Searching crystals that contain nitrogen for a target formation energy

Which of 14 crystals that contain nitrogen has a formation energy of 0.42 eV/atom, within 0.06 eV/atom? Candidates are calculated one at a time with PBEsol in Quantum ESPRESSO. Known mean nearest-neighbour distances of the candidates, taken from earlier calculations:

| candidate | structure | mean nearest-neighbour distance (Å) |
|---|---|---|
| Li4SiPCN3 | Amm2 | 1.72 |
| Zr2Ti2NbN5 | Immm | 2.17 |
| TaNb2N3 | P-3m1 | 2.18 |
| HfTiCrN3 | P3m1 | 2.11 |
| YAlInN3 | P2_1 | 2.00 |
| HfTi3N4 | Pm-3m | 2.15 |
| YSc4N5 | I4/m | 2.21 |
| Sc5FeN6 | P-3m1 | 2.17 |
| Zr4CN3 | R-3m | 2.28 |
| YScGaN3 | P3m1 | 2.24 |
| Hf3NbN4 | Pmmm | 2.22 |
| CuTeCN | R3m | 1.57 |
| ZrVN2Cl | I-4m2 | 2.04 |
| CaHfN2 | P4/nmm | 2.11 |

For crystals that contain nitrogen, past results show a larger mean nearest-neighbour distance usually together with a lower formation energy. Candidates are picked accordingly.

1. The search starts with Hf3NbN4, whose formation energy comes out at -1.78 eV/atom.
2. With the value too low, CuTeCN comes next for its smaller mean nearest-neighbour distance of 1.57 Å, and it gives 0.42 eV/atom.

Found it. This crystal meets the tolerance after two runs.